The aim of this search is the thickness of a film with (11-20) faces that brings the electron affinity of InN (wurtzite) to 4.97 eV within 0.03 eV. All runs use PBEsol in VASP. I have set up calculations at 3.5, 5.3, 7.1 and 8.8 Å only. Settings between these values are not possible.

My first calculation was at 3.5 Å. The result is 4.43 eV.
First run: extreme setting, value too low. Remaining settings lie on one side. Run at 7.1 Å gives 4.87 eV.
The direction was right, but the step was too short. The next run, further on at 8.8 Å, gives 4.99 eV.
This is within the tolerance, so I stopped the search after three runs.